## Target uniaxial stress for MgSiO3 (C2/c): search over strain along [010] under uniaxial stress

At which strain along [010] under uniaxial stress does the uniaxial stress of MgSiO3 (C2/c) come to -1.80 GPa, within 0.20 GPa? Calculations with rigid-ion Morse in LAMMPS 22 Jul 2025 are used to answer this. Runs can be performed at -2, -1, +1 and +2 %, and at no other setting.

A first calculation at -1 % gives -0.87 GPa.

It is known that more stretching needs more tensile stress. As the value was too high, the search moved to -2 %, and the result was -1.71 GPa. The result agrees with the target of -1.80 GPa within the tolerance, so no further runs were made.